Here we search among 12 crystals of space group R-3m that contain oxygen for one with a longitudinal speed of sound of 3.8 km/s, within 0.1 km/s. Each candidate is calculated in turn with LDA in VASP.

From earlier calculations, the volume per atom of each candidate is already known, and the table below lists these values.

| candidate | volume per atom (Å³) |
|---|---|
| Ba2Pt3O8 | 15.2 |
| NaRhO2 | 10.3 |
| RbKSn2O3 | 20.8 |
| Ca2Pt3O8 | 12.8 |
| NaCoO2 | 8.9 |
| SrMgO2 | 12.5 |
| NaInO2 | 12.0 |
| AlGaAu2O4 | 11.2 |
| AlCuO2 | 9.7 |
| SrCaO2 | 14.7 |
| Mg3ZnO4 | 9.1 |
| AlAuO2 | 10.8 |

For crystals of space group R-3m that contain oxygen, earlier results suggest that the longitudinal speed of sound is mostly lower where the volume per atom is larger. We let this guide the search.

We start with NaCoO2, which gives 7.6 km/s.

Too high, so we move to a larger volume per atom and try RbKSn2O3 (20.8 Å³). Its result is 3.8 km/s.

This crystal meets the target of 3.8 km/s within the tolerance, which ends the search after two runs.